Using PBE in GPAW 26.7.0, we look for the biaxial strain in the (001) plane at which TiTa7C8 (Pmmm) reaches a mean nearest-neighbour distance of 2.2273 Å, allowing 0.0009 Å either way. The available settings are -0.8, 0, +0.8 and +1.6 %, and no others can be run.

Starting at 0 %, we get 2.2248 Å. Running +1.6 % next gives 2.2337 Å. The choice of side comes from the fact that stretching a crystal usually moves its atoms apart, and the value before it was too low. From a straight line through the last two points, the target should be at roughly +0.45 %. At +0.8 %, the nearest setting, we get 2.2294 Å. Neither 0 % nor +0.8 % gets within the tolerance, even though the target of 2.2273 Å lies between their results and no other setting sits between them. +0.8 % comes closest with 2.2294 Å. Drawing a straight line between the two results gives about +0.43 % for the target.